### Finding the biaxial strain in the (0001) plane at which Ge3N4 (P31c) attains a chosen density

This section concerns the biaxial strain in the (0001) plane needed for the density of Ge3N4 (P31c) to reach 5.33 g/cm³, within a tolerance of 0.01 g/cm³. I ran PET-OMAD-S calculations in UPET at successive settings. Calculations can be carried out only at the following settings: -2.4, -1.6, -0.8 and 0 %.

I began at 0 % and obtained 5.22 g/cm³. Given that stretching a crystal usually lowers its density, and that the value so far was too low, the appropriate next setting was -0.8 %. At this setting I found 5.28 g/cm³.

From a linear estimate through the last two points, the target should lie at roughly -1.47 %. I chose -1.6 % as the nearest available setting, which gave 5.33 g/cm³. This is close enough to 5.33 g/cm³ to fall within the tolerance, so no further runs were needed.